## Search over pressure for a target density of Ag5Br4F (I4/mmm)

The density of Ag5Br4F (I4/mmm) should reach 6.8 g/cm³ within 0.1 g/cm³. The pressure is varied to find the point. Method: PBEsol, program: ABINIT. Calculations can be done for 0, 1.5, 3 and 6 GPa and for no other settings.

First setting 1.5 GPa. The value comes out as 6.6 g/cm³. Current value: too low. Since pressure raises the density, the search moves toward 3 GPa. The run at 3 GPa gives 6.8 g/cm³. This is close enough. The search is complete after two runs.